## Search among crystals of two elements for a target c-axis Drude plasma energy

Which of 12 crystals of two elements has a c-axis Drude plasma energy of 7.15 eV, within 0.20 eV? Candidates are run in turn with PBE in VASP.

Earlier calculations give the following values of Fermi velocity for the candidates.

```
candidate,structure,mean Fermi velocity (×10⁵ m/s)
AlP2,P6/mmm,11.30
TaAl2,P6/mmm,3.94
LiSi2,CdI2 type,5.54
VNi3,I4/mmm,2.63
LiPd,WC type,7.44
MoB2,P6/mmm,6.38
CdBi2,P6/mmm,8.56
MnPt,P4/mmm,6.02
TiAl,I4_1/amd,3.04
PdPt,P-3m1,2.72
Re2W,I4/mmm,6.31
ScCu2,I4/mmm,4.96
```

Among crystals of two elements, a higher Fermi velocity has mostly gone with a higher c-axis Drude plasma energy in earlier results, and the search uses this to choose the next candidate.

Starting with PdPt, the calculated c-axis Drude plasma energy is 5.86 eV. Too low. Moving to a higher Fermi velocity, TaAl2 (3.94 ×10⁵ m/s) is calculated and yields 5.04 eV. The value for TaAl2 went the wrong way, which shows that Fermi velocity is not all that counts. The search proceeds. Since the result is below target, MoB2 is chosen for its higher Fermi velocity of 6.38 ×10⁵ m/s. It gives 8.71 eV. A straight line through the last two results puts the target at a Fermi velocity of about 5.34 ×10⁵ m/s. Of the remaining candidates, LiSi2 (5.54 ×10⁵ m/s) is nearest. It gives 4.68 eV. Fitting a straight line to the last two results gives a Fermi velocity near 6.05 ×10⁵ m/s. MnPt, with 6.02 ×10⁵ m/s, is closest among those left and returns 7.18 eV. The search ends here with this crystal. Total: five runs.